Searching crystals that contain lithium for a target minimum direct gap

This search covered 10 crystals that contain lithium and sought a minimum direct gap of 6.345 eV, within 0.200 eV. Each candidate was calculated individually with PBE+D3(BJ) using SIESTA.

Earlier calculations had provided the mean nearest-neighbour distance for every candidate, as summarised in the following table.

\begin{tabular}{lrr}
\hline
candidate & structure & mean nearest-neighbour distance (Å) \\
\hline
LiGaF4 & R-3m & 1.9993 \\
Li5BrCl4 & I4/mmm & 2.5017 \\
Ba2NaLiAs2 & P-62m & 3.0765 \\
LiAgGeS3 & P2\_1 & 2.2995 \\
LiInF4 & R-3m & 2.1106 \\
LiAgCl2 & R-3m & 2.6096 \\
Li3As & P6/mmm & 2.4960 \\
Li6IClO2 & P4/mmm & 2.1226 \\
Li2BeSiO4 & Pc & 1.7204 \\
LiLaF4 & P-6m2 & 2.3724 \\
\hline
\end{tabular}

Among crystals that contain lithium, a larger mean nearest-neighbour distance had mostly gone with a smaller minimum direct gap in earlier results, and this was used to select the next candidate.

We began with LiGaF4, which gave 4.601 eV. To raise the result, we selected Li2BeSiO4, whose mean nearest-neighbour distance of 1.7204 Å was smaller, and obtained 6.366 eV. This crystal was therefore identified as the one sought, and the search ended after two runs.